Biaxial strain in the (001) plane required for a target density in CoRuSi2 (P4/mmm)

We want to find the biaxial strain in the (001) plane that brings the density of CoRuSi2 (P4/mmm) to 8.001 g/cm³, within 0.020 g/cm³. The density is calculated with PBEsol, using VASP 6.6.1. Runs are possible at -1.5, 0, +1.5 and +3 % and at no other setting.

Starting at +3 %, the calculation gives 7.541 g/cm³.

With the result too low, the choice of the next setting follows from the fact that stretching a crystal usually lowers its density. Running +1.5 % gives 7.699 g/cm³.

A straight line through the last two runs reaches the target at about −1.4 %. The nearest available setting is −1.5 %, which gives 8.005 g/cm³.

The value falls within the tolerance of the target, which completes the search in three runs.